We sought the biaxial strain in the (0001) plane at which the minimum direct gap of BaTiO3 (R3m) reaches 3.180 eV to within 0.020 eV, using PBE calculations in Quantum ESPRESSO 7.5. Runs are available at -2.4, -1.2, 0, +1.2 and +2.4 % and at no other settings.

The search started at 0 %, where the value obtained was 3.077 eV.

The result lies below the target. To establish the trend, a second point was calculated at -1.2 %, giving 2.948 eV.

From a linear estimate through the last two runs, the target should be reached at roughly +1.0 %. At +1.2 %, the closest accessible setting, the value was 3.176 eV.

The result is within the tolerance, and no further runs were needed. In total the search took three runs.